A crystal with the target volume per atom among crystals of space group I4mm

This section describes how I searched 13 crystals of space group I4mm for a volume per atom of 9.9 Å³ (within 0.4 Å³), computing the volume per atom for each candidate in turn with PBEsol in the unnamed code. The following table lists the mean atomic mass of each candidate, which was known before the search.

| candidate | mean atomic mass (u) |
|---|---|
| TiVCd | 70 |
| LaNi2SiBi | 99 |
| ZrTiCu | 68 |
| SrZnRuO4 | 45 |
| WGeO5 | 48 |
| HfTaNbN3 | 82 |
| Ti3NbGe2 | 64 |
| HfTi3CrN5 | 44 |
| La4Sn3PbO4 | 99 |
| Fe2CoPt2 | 112 |
| Ti2NbCN2 | 38 |
| SnPbSeO2 | 87 |
| EuAl3Pt | 86 |

For crystals of space group I4mm, earlier calculations show that the volume per atom mostly rises with the mean atomic mass: a higher mean atomic mass usually comes with a larger volume per atom. This guided my choice. The first candidate is TiVCd, whose volume per atom comes out as 16.3 Å³. Because this is too high, I picked Ti2NbCN2 next, with a lower mean atomic mass (38 u). The calculation yields 9.9 Å³. With this result, the crystal meets the target value 9.9 Å³, and no further candidates were needed.